Among crystals that contain silver, one crystal with the wanted mean nearest-neighbour distance

Here, 12 crystals that contain silver are candidates for a mean nearest-neighbour distance of 2.9121 Å, with a tolerance of 0.0300 Å. Their mean nearest-neighbour distances are calculated singly with PET-MAD-S 1.6, run in UPET 0.3.1, until one fits.

The candidates are listed below together with their mean atomic mass, which is known beforehand.

```
candidate   structure  mean atomic mass (u)
Ag5PS4I2         Amm2                 79.36
CuAgAu2Sn2       Immm                133.80
In2Ag3           R-3m                110.65
AgBr         wurtzite                 93.89
KAgF2           P-3m1                 46.24
AgAu3            Pmmn                174.69
In4Ag3Sb           Pm                113.08
Sc2AgSiN4       P-6m2                 35.24
Ag2O            Pn-3m                 77.25
Al2CuAgS4         I-4                 44.20
Tl2CuAgTe4        I-4                136.32
AgAu3          I4/mmm                174.69
```

For crystals that contain silver, earlier work suggests a general tendency: where the mean atomic mass is higher, the mean nearest-neighbour distance is mostly larger as well. The search makes use of this.

For Ag2O, the first crystal examined, the result is 2.0629 Å.

Too low, then. Moving to a higher mean atomic mass leads to AgAu3 (I4/mmm) (174.69 u), for which the calculation returns 2.9224 Å.

The result identifies this crystal as the one sought, which concludes the search.